The target was a band gap of 1.00 eV for AlCuAs2P2 (C2), with a tolerance of 0.01 eV, and the setting to find was the biaxial strain in the (001) plane. All runs used PBEsol in VASP. The calculations could only be run at -1.5, -1, -0.5 and 0 %.

The starting point was 0 %, and the run there gave 0.85 eV. The result from the first run, made at an end setting, was too low. Because no setting existed past that end, the search could only continue in one direction, and -0.5 % gave 0.90 eV. From a linear estimate based on the last two runs, the target lay at about -1.50 %. I used -1.5 %, the nearest setting available, and got 1.00 eV. That was within the tolerance of the target, so the search stopped there.